## Looking among crystals of two elements for one with a given minimum direct gap

Among 13 crystals of two elements, which one reaches a minimum direct gap of 4.4 eV, within 0.2 eV? Candidates are calculated one by one with HSE03 in VASP 6.6.1. The crystal structures had been relaxed with r2SCAN+D3(BJ) before these calculations. Already known for every crystal is the mean atomic mass, given in the table below.

| candidate | mean atomic mass (u) |
|---|---|
| HgI (I4/mmm) | 163.7 |
| Tl2O (R-3m) | 141.6 |
| BeCl2 (Ibam) | 26.6 |
| MgI2 (CdI2 type) | 92.7 |
| BeS (NiAs type) | 20.5 |
| ZnSe (P4/nmm) | 72.2 |
| MgSe2 (Pa-3) | 60.7 |
| ZrSe2 (P2_1/c) | 83.1 |
| PtO2 (CdI2 type) | 75.7 |
| CuI (P3m1) | 95.2 |
| ZnSe (zinc blende) | 72.2 |
| BeS (P-3m1) | 20.5 |
| ZrSe2 (CdI2 type) | 83.1 |

To pick the next candidate, it helps that earlier results for crystals of two elements show the minimum direct gap mostly falling as the mean atomic mass rises: a higher mean atomic mass tends to mean a smaller minimum direct gap.

1. I began with CuI and got a minimum direct gap of 2.7 eV.
2. Since the result is below the target, I picked MgSe2, with a lower mean atomic mass of 60.7 u, and got 2.6 eV.
3. That moved away from the target for MgSe2, so the rule based on mean atomic mass clearly has limits. With the last result too low, BeS (NiAs type) follows (mean atomic mass 20.5 u, which is lower), and it gives 4.3 eV.

Close enough: this is the crystal that was wanted.